This search covers 11 crystals of space group P4/mmm that contain oxygen. The goal is a maximum zone-centre phonon frequency without LO shift of 743 cm⁻¹, within 9 cm⁻¹. Each candidate is calculated in turn with SevenNet-l3i5 in SevenNet.

Each candidate has a known bulk modulus from previous calculations. The table shows these values.

| candidate | bulk modulus (GPa) |
|---|---|
| Ba2SrHf3O9 | 160 |
| La3TiAl2O9 | 194 |
| Mg2ZrHfO6 | 161 |
| TiSiPb2O6 | 196 |
| Ba2TiTaO6 | 153 |
| Nd2Ti2SeO5 | 131 |
| NaLaZr2O6 | 157 |
| LiLaTi2O6 | 178 |
| Ba2HfVO6 | 152 |
| NaYSn2O6 | 153 |
| InAgO | 49 |

Earlier results for crystals of space group P4/mmm that contain oxygen show a trend. Those with a higher bulk modulus mostly have a higher maximum zone-centre phonon frequency without LO shift. This trend guides the choice of candidates.

For LiLaTi2O6, the first candidate, the maximum zone-centre phonon frequency without LO shift is 772 cm⁻¹.

This lies above the target. Next is Mg2ZrHfO6, whose bulk modulus is lower, at 161 GPa. Its result is 878 cm⁻¹.

This goes against the rule of thumb. Mg2ZrHfO6 moved the result away from the target. Factors other than the bulk modulus play a part. To lower the result, we choose Nd2Ti2SeO5, whose bulk modulus of 131 GPa is lower. The calculation gives 646 cm⁻¹.

The last two results, joined by a straight line, suggest a bulk modulus of about 144 GPa. Ba2HfVO6 is nearest among those left, at 152 GPa. It gives 673 cm⁻¹.

The result is below the target. The next candidate should have a higher bulk modulus. That is Ba2SrHf3O9, at 160 GPa, which gives 748 cm⁻¹.

The result is within the tolerance of the target. This crystal is the answer, found after five runs.